### Ir (hcp): the pressure for a given density of states near the Fermi level

The question is which pressure brings the density of states near the Fermi level of Ir (hcp) to 1.04 states/eV per atom within 0.01 states/eV per atom. It is answered by runs with r2SCAN in GPAW 26.7.0. Runs are possible only at 0, 5, 10, 15 and 20 GPa.

The first run, at 10 GPa, gives 1.09 states/eV per atom. This is above the target. To learn which way to go, a second run is made at 0 GPa. It gives 1.14 states/eV per atom. A straight line through the last two runs reaches the target near 20.0 GPa. The nearest available setting is 20 GPa, which gives 1.04 states/eV per atom. This is within the tolerance. The search ends.